### Identification of a crystal with a prescribed formation energy among crystals of space group I-4m2

Among 10 crystals of space group I-4m2, the one with a formation energy of -0.648 eV/atom, within 0.100 eV/atom, is sought. The formation energy is calculated for one candidate at a time with r2SCAN+D3(BJ) in the unnamed plane-wave code. Known values of the mean atomic mass are collected for every candidate in the table below.

| candidate | mean atomic mass (u) |
|---|---|
| Zn3TeS2 | 64.6 |
| Hf2SiGeO8 | 48.8 |
| MgHg4S5 | 98.7 |
| ZnCd2Se2S | 80.0 |
| Cd5S4O | 70.6 |
| MgHg4Te5 | 146.5 |
| Cd3TeS2 | 88.2 |
| YSc2InN4 | 43.7 |
| Hg3TeS2 | 132.2 |
| Zr2SiGeO8 | 34.3 |

For crystals of space group I-4m2, a higher mean atomic mass has been found in earlier results to go mostly with a higher formation energy, and the selection was guided accordingly.

The search is started with Zr2SiGeO8, which gives -3.132 eV/atom.

This result is too low, so a crystal with a higher mean atomic mass is taken next: MgHg4S5, with a mean atomic mass of 98.7 u. It gives -0.552 eV/atom.

This is within the tolerance of the target, -0.648 eV/atom, and this crystal is therefore identified as the one sought. The search ended after two runs.